The task is to find which of 11 crystals of two elements has a maximum zone-centre phonon frequency without LO shift of 650.20 cm⁻¹, to within 20.00 cm⁻¹. We work through the candidates one by one. The calculations use PBEsol in the unnamed code. We already know the mean atomic mass for all candidates. The table shows these values.

```
candidate,structure,mean atomic mass (u)
Ir2Sb,antifluorite,169
Hf6C5,C2/m,103
Ti5Nb,P-62m,55
SiF3,Fm-3m,21
VC,rock salt,31
TaNb,P4/nmm,137
Ni3Pt,Cu3Au type,93
CuRh,WC type,83
LaIr5,P6/mmm,183
Ru4W,I4/m,118
Mn2B,I4/mcm,40
```

For crystals of two elements, earlier results show that the mean atomic mass and the maximum zone-centre phonon frequency without LO shift mostly move in opposite ways. So a higher mean atomic mass points to a lower maximum zone-centre phonon frequency without LO shift. I chose candidates with this in mind.

We start with Ti5Nb. The result is 273.29 cm⁻¹. The result is below the target. The next candidate should have a lower mean atomic mass. We choose SiF3, at 21 u. It gives 650.80 cm⁻¹. It meets the target within the tolerance. The search needed two runs to find this crystal.